The task is to find, among 17 crystals of space group P4/nmm, a crystal with a shear modulus of 45.64 GPa, within 1.00 GPa. The shear modulus is computed for one candidate after another, using PET-OMAD-S in UPET.

Earlier calculations provide one number per candidate, the mean nearest-neighbour distance. The table shows them.

| candidate | mean nearest-neighbour distance (Å) |
|---|---|
| Cu2Sb | 2.566 |
| YCuAs2 | 2.648 |
| WMo | 2.719 |
| SrHBr | 2.709 |
| CsLiSe | 2.949 |
| LaAgPb2 | 3.145 |
| AgMo | 2.663 |
| CsCdSb | 3.211 |
| CrWO6 | 1.742 |
| CaZn2Ga2 | 2.623 |
| SrZnSbF | 2.604 |
| NaCdSb | 3.019 |
| RbLiS | 2.777 |
| KLiSe | 2.849 |
| NaZnAs | 2.731 |
| BaGa2 | 2.931 |
| KCdBi | 3.209 |

For crystals of space group P4/nmm, earlier results link the mean nearest-neighbour distance to the shear modulus. A larger mean nearest-neighbour distance mostly comes with a lower shear modulus. The search follows this trend.

1. First we take Cu2Sb. Its shear modulus is 35.21 GPa.
2. This is too low. So we choose a crystal with a smaller mean nearest-neighbour distance: CrWO6, with 1.742 Å. It gives 46.24 GPa.

That is close enough to 45.64 GPa. This crystal is our answer.